Our task is to find, among 8 sheets that contain selenium, a crystal with a minimum direct gap of 1.18 eV, within 0.04 eV. Each candidate is calculated in turn with LDA, using VASP.

Before starting, we list the mean nearest-neighbour distance of each candidate, which is known from earlier calculations.

```
candidate,form,mean nearest-neighbour distance (Å)
WSe2,"turned 180°, Se over a hollow",2.51
Sn3Se2S4,2 layers,2.59
GaInSe2,2 layers,2.53
Zr4Se3S5,single layer,2.56
PbSe,"parallel, Pb over Se",2.77
Hf4Se3S5,single layer,2.54
W2Se3S,single layer,2.45
Mo2Se3S,single layer,2.44
```

Our choice is guided by earlier results for sheets that contain selenium, in which a larger mean nearest-neighbour distance mostly went along with a smaller minimum direct gap.

The search opens with Mo2Se3S, whose calculated minimum direct gap is 1.63 eV. This is too high, so a crystal with a larger mean nearest-neighbour distance is chosen next: GaInSe2, with a mean nearest-neighbour distance of 2.53 Å. It gives 1.20 eV. That falls within the tolerance, so the search ends here with this crystal after two runs.